## Locating a wanted density among crystals of space group R32

One candidate at a time, calculations with PET-OMat-S in UPET determine the density until one of 10 crystals of space group R32 gives 5.1 g/cm³ within 0.2 g/cm³. The following table lists the mean atomic mass of each candidate, which is already known.

| candidate | mean atomic mass (u) |
|---|---|
| Zr3Ti2Al | 66.1 |
| MgZrAl2O6 | 26.5 |
| V3S2 | 43.4 |
| Pd6Te5Se | 113.0 |
| CoOs5 | 168.3 |
| CrFeO3 | 31.2 |
| BaGa2SnO6 | 49.1 |
| Cr3Mo3Pb2 | 107.3 |
| Ba6Ni5O15 | 52.2 |
| Ni3S2 | 48.0 |

Among crystals of space group R32, a higher mean atomic mass mostly goes with a higher density, according to earlier results. The search uses this to choose candidates.

CoOs5 comes first and gives 20.3 g/cm³. That is too high, so the next candidate has a lower mean atomic mass: MgZrAl2O6, with a mean atomic mass of 26.5 u. It gives 4.6 g/cm³. A straight line through the last two results reaches the target at a mean atomic mass near 31.0 u. Nearest among those left is CrFeO3 (31.2 u), with a result of 5.0 g/cm³. The search ends here, after three runs, with this crystal as the answer.